A wanted density among crystals that contain oxygen

Question: which of 12 crystals that contain oxygen reaches a density of 4.64 g/cm³, within 0.20 g/cm³? I answer it one calculation at a time, with optB88-vdW in SIESTA.

Each candidate with its known mean atomic mass:

| candidate | mean atomic mass (u) |
|---|---|
| Zr3HfO8 (Pmmm) | 48.3 |
| HfO2 (I4_1/amd) | 70.2 |
| ZrHf3O8 (P-4m2) | 62.9 |
| TcWO6 (P4/mmm) | 47.1 |
| MgZnO2 (P-4m2) | 30.4 |
| LiCuO2 (C2/m) | 25.6 |
| LaScO3 (R-3c) | 46.4 |
| KNbO3 (cubic perovskite) | 36.0 |
| BaNaZrNbO6 (F-43m) | 44.0 |
| TaO2 (P6_3/mmc) | 71.0 |
| CdO (zinc blende) | 64.2 |
| TiTaO4 (Cmmm) | 48.8 |

I rely on a trend seen in earlier results for crystals that contain oxygen: a higher mean atomic mass usually means a higher density.

1. LaScO3 comes first. It gives 5.73 g/cm³.
2. Too high. Moving to a lower mean atomic mass, the next choice is KNbO3 (36.0 u), which yields 4.59 g/cm³.

That matches 4.64 g/cm³, so the search ends here.